Which of 8 sheets that contain oxygen has an ionisation energy of 6.476 eV, within 0.200 eV? To answer this, the candidates are calculated one at a time with r2SCAN+rVV10 in VASP.

For each candidate, the band gap is already known from earlier calculations. The following table gives these values.

```
candidate          form  band gap (eV)
CrH2O2     single layer            1.1
CoMoTeO6       2 layers            1.6
PdN2O6     single layer            2.0
SnPbO2         2 layers            1.6
SnPHO3     single layer            4.4
ZnMoO4         2 layers            3.1
Tl2O           4 layers            1.0
FeH2O2         2 layers            0.2
```

Among sheets that contain oxygen, the band gap and the ionisation energy mostly rise together. So a larger band gap points to a higher ionisation energy. This guides the next choice. First, ZnMoO4 is calculated. The result is 8.009 eV. Since this is too high, PdN2O6 is chosen next. Its band gap, 2.0 eV, is smaller. It gives 7.326 eV. By a linear estimate, the target needs a band gap of about 0.6 eV. Among the remaining crystals, FeH2O2 is closest (0.2 eV). It gives 1.240 eV. Since this is too low, CoMoTeO6 is chosen next. Its band gap, 1.6 eV, is larger. It gives 6.596 eV. CoMoTeO6 meets the target of 6.476 eV with 6.596 eV. The search took four runs.